At which biaxial strain in the (0001) plane does the volume per atom of ZrTi3N4 (R-3m) reach 9.560 Å³, within 0.020 Å³? To answer this, calculations with GFN1-xTB in tblite are run at several settings. The calculations, however, can only be carried out at -1.6, -0.8, 0, +0.8 and +1.6 %, and at no other settings.

The search opens with a run at 0 %, and the result is 9.451 Å³.

The result up to this point is too low. It is known that stretching a crystal usually gives it more volume, so the setting has to be shifted accordingly, and with +0.8 % the calculation gives 9.547 Å³. With this result inside the tolerance, the search stops, having taken two runs in total.